We need the pressure that brings the minimum direct gap of Si5Ge3 (Cmm2) to 0.374 eV, within 0.007 eV. Runs are made with PBE in GPAW. The calculations cover 0, 2, 4 and 6 GPa. No other settings are available.

Start at 0 GPa. Result: 0.428 eV. Too high on the first run, which used an end setting. The remaining settings all lie on one side. Next: 2 GPa. Result: 0.391 eV. The change helped but fell short. A run further out, at 4 GPa, gives 0.358 eV. The search ends without a match. 2 GPa and 4 GPa are neighbours, and their results bracket 0.374 eV. Both miss the tolerance. The closest is 4 GPa at 0.358 eV. Linear interpolation puts the target near 3.0 GPa.

The table gives every run described above, in order of execution.

| pressure (GPa) | minimum direct gap (eV) |
|---|---|
| 0 | 0.428 |
| 2 | 0.391 |
| 4 | 0.358 |